**FeCoNi2B4 (Pm): strain along [100] under uniaxial stress required for a given density**

The aim was to find the strain along [100] under uniaxial stress at which the density of FeCoNi2B4 (Pm) reached 7.47 g/cm³, within 0.01 g/cm³. This was determined by calculations with PBEsol in VASP. Only the settings -3, -1.5, 0, +1.5 and +3 % were open to calculation.

The first run, at 0 %, gave 7.43 g/cm³. The value so far was too low. Since stretching a crystal usually lowers its density, the next run used −1.5 %, which gave 7.47 g/cm³. With this value inside the tolerance, the search was complete after two runs.